This memo reports a search for the biaxial strain in the (11-20) plane at which Al2GaAs3 (P3m1) has an isotopically pure lattice thermal conductivity at 300 K of 31.55 W/(m K), to within 0.50 W/(m K). All runs use PET-OMat-S in UPET. Runs are available only at 0, +0.8, +1.6 and +2.4 %.

The first run, at 0 %, gives 36.36 W/(m K). Too high at the extreme setting means every candidate left lies on one side of it. The next run uses +1.6 % and returns 32.45 W/(m K). Continuing in the same direction to +2.4 % yields 30.08 W/(m K). Between +1.6 % and +2.4 %, which are adjacent settings, the results straddle the target of 31.55 W/(m K). Neither falls within tolerance, so the search stops with no setting found. +1.6 % comes closest with 32.45 W/(m K), and a straight line between the two results gives roughly +1.90 %.